Selecting from crystals with the half-Heusler structure for a required Fermi velocity

Among 9 crystals with the half-Heusler structure, we search for one whose Fermi velocity is 7.5 ×10⁵ m/s within 0.2 ×10⁵ m/s. The candidates are calculated one by one with LDA, using CP2K 2026.2. The table below gives the volume per atom for each candidate, taken from earlier calculations.

```
candidate  volume per atom (Å³)
MgNiAs                   15.226
ZnNiSb                   16.349
MgNiSb                   17.823
InNiSb                   19.292
MnNiSb                   16.026
MgNiP                    13.981
FeNiSb                   15.623
MnCoS                    12.363
MgNiBi                   19.279
```

Among crystals with the half-Heusler structure, a larger volume per atom mostly goes with a higher Fermi velocity, according to earlier results. This guided which candidate to try next.

1. For FeNiSb, the first candidate, the calculated Fermi velocity is 1.8 ×10⁵ m/s.
2. The last result falls short, so we go to InNiSb, where the volume per atom is larger (19.292 Å³). The calculation gives 7.5 ×10⁵ m/s.

Since this crystal meets the target, we stop here.